The question is which thickness of a film with (11-20) faces gives B2PN (R3m) a mean nearest-neighbour distance of 1.5792 Å, allowing 0.0030 Å. It is settled by PBE calculations in VASP. Of all possible settings, only 5.8, 7.3, 8.7 and 10.2 Å are covered by calculations.

The search begins at 8.7 Å, with a result of 1.6375 Å. This is too high. A single run does not show which way to go, so a second run is made at 7.3 Å. It gives 1.6365 Å. The direction was right but the step too small. At 5.8 Å, further on, the result is 1.5773 Å. The search is complete after three runs, since the result lies within the tolerance.

The runs described above are listed below in the order in which they were made.

\begin{tabular}{lr}
\hline
thickness (Å) & mean nearest-neighbour distance (Å) \\
\hline
8.7 & 1.6375 \\
7.3 & 1.6365 \\
5.8 & 1.5773 \\
\hline
\end{tabular}